Here 11 crystals of space group Ccce are checked one at a time for a density of 9.232 g/cm³, to within 0.200 g/cm³, using r2SCAN in the unnamed plane-wave code. The mean atomic mass of every candidate is already known and listed below.

| candidate | mean atomic mass (u) |
|---|---|
| Ga4Ag | 77.35 |
| Sr3Ir2O7 | 63.27 |
| CuSi4 | 35.18 |
| AuSi4 | 61.86 |
| AuPb4 | 205.15 |
| PdSi4 | 43.75 |
| AuGe4 | 97.50 |
| PtSn4 | 133.98 |
| AuSn4 | 134.36 |
| Ga4Au | 95.17 |
| CuSn4 | 107.68 |

Among crystals of space group Ccce, a higher mean atomic mass has mostly gone with a higher density in earlier results. That guides the choice here.

For CuSi4, the first candidate, the calculation gives 4.036 g/cm³. The result is too low. We move to PtSn4, whose mean atomic mass is higher at 133.98 u, and get 9.305 g/cm³. That matches 9.232 g/cm³ within the tolerance, so this is our crystal.